In this example we have 12 crystals of space group Pm-3m that contain nitrogen and want to find one whose Young's modulus is 353.82 GPa, within 10.00 GPa. The Young's modulus is calculated for one candidate at a time, using PBE in CP2K.

For each candidate we also know the formation energy from previous calculations. These values are collected in the following table.

```
candidate  formation energy (eV/atom)
Al3RhN                         -0.483
Sc3TlN                         -1.104
Ca3GeN                         -0.722
Sc3InN                         -1.172
Sc3HfN4                        -2.062
Ti3TlN                         -0.767
Ti4C3N                         -1.170
ZrHf3N4                        -1.874
Hf3TiN4                        -1.871
Hf3InN4                        -1.210
Hf4C3N                         -1.341
TiGa3N4                        -0.331
```

For crystals of space group Pm-3m that contain nitrogen, earlier results suggest that a higher formation energy usually goes together with a lower Young's modulus. This gives us a useful hint about which candidate to try next.

We begin with Ti4C3N, whose Young's modulus comes out as 467.15 GPa.

To bring the value down toward the target, we pick a crystal with a higher formation energy, namely Ca3GeN with -0.722 eV/atom. It yields 86.54 GPa.

A linear estimate from the last two results gives a formation energy of about -1.037 eV/atom. The closest remaining candidate is Sc3TlN, at -1.104 eV/atom. The result is 188.61 GPa.

At this point the search has come to an end without a match. Judging from the results so far and the rule that guided the search, the crystal we are looking for should have a formation energy between -1.170 eV/atom and -1.104 eV/atom. However, none of the candidates we have not yet tried falls in that range, so there is nothing left to test. The closest result we obtained was that of Ti4C3N, at 467.15 GPa, after three runs in total.